### Which strain along [111] under uniaxial stress gives SrTiO3 (cubic perovskite) the wanted volume per atom

This section looks for the strain along [111] under uniaxial stress at which the volume per atom of SrTiO3 (cubic perovskite) is 11.90 Å³, within 0.01 Å³. All runs use PBEsol in Quantum ESPRESSO. Calculations can be carried out only at the following settings: 0, +0.8, +1.6 and +2.4 %.

Starting at 0 %, the result is 11.80 Å³. It is known that stretching a crystal usually gives it more volume. With the current value too low, the search moves to +1.6 %, and the run returns 11.90 Å³. This is within the tolerance of the target, and the search ends.